The question is which of 12 crystals of space group P2_1/c has a formation energy of -1.942 eV/atom within 0.100 eV/atom. To answer it, we calculate the formation energy with PBEsol in Quantum ESPRESSO 7.5, taking the candidates one by one. Before starting, we list the volume per atom of each candidate, which is known from earlier calculations.

\begin{tabular}{lr}
\hline
candidate & volume per atom (Å³) \\
\hline
SnSiO4 & 9.84 \\
MgPdTe4 & 26.41 \\
LaTaO4 & 13.43 \\
HfWO4 & 11.81 \\
TaNO & 10.52 \\
VO2 & 9.00 \\
CoCuTe4 & 21.58 \\
LiScN2F2 & 11.53 \\
ZnCdSe2O6 & 12.34 \\
ZrO2 & 11.63 \\
LiScBr2N2 & 22.55 \\
CdP4 & 20.11 \\
\hline
\end{tabular}

For crystals of space group P2_1/c, earlier results suggest that the volume per atom and the formation energy tend to rise together: a larger volume per atom mostly comes with a higher formation energy. This helps us choose among the candidates.

The search opens with CdP4, whose calculated formation energy is -0.076 eV/atom.

As the last result is too high, we pick TaNO, whose volume per atom of 10.52 Å³ is smaller, and find -2.066 eV/atom.

A straight line through the last two results puts the target at a volume per atom of about 11.12 Å³. Of the crystals left, LiScN2F2 comes nearest, with 11.53 Å³, and it gives -1.943 eV/atom.

The result lies close enough to the target of -1.942 eV/atom, and this crystal is therefore the one sought.